# Searching crystals that contain magnesium for a given band gap

Here's the question. We have 14 crystals that contain magnesium. Which one has a band gap of 3.434 eV, within 0.100 eV? We calculate the band gap with AM05 in Quantum ESPRESSO, one candidate at a time. The structures weren't relaxed with the same method. That was done beforehand with r2SCAN.

The table lists the mean atomic mass for each candidate. We have those numbers already.

```
candidate       structure  mean atomic mass (u)
MgTi4InC2           P-6m2                    44
MgZn3F8              Immm                    31
MgGaAu2          P6_3/mmc                   122
MgSc2Ga2           P4/mbm                    51
MgZn4O5             I-4m2                    37
LaYMgO4              I4mm                    45
MgZnCd2O4            P3m1                    47
MgZnCd2Te4             Pm                   103
MgZn2CdO4              Pm                    41
LaMgScO4             I4mm                    39
Mg3Ti2ZnSi2O12         P1                    24
Mg2ZrHfO6           Fm-3m                    41
MgCdSi2As4            I-4                    62
MgTiSe3                Cm                    62
```

In crystals that contain magnesium, earlier results link the two the other way round. A higher mean atomic mass mostly means a smaller band gap. We let that steer the choice.

Start with MgCdSi2As4. It comes out at 1.121 eV.

Too low. So next we want a lower mean atomic mass. That's Mg3Ti2ZnSi2O12, at 24 u. It gives 3.492 eV.

That is within the tolerance of the target. So we have found it, after two runs.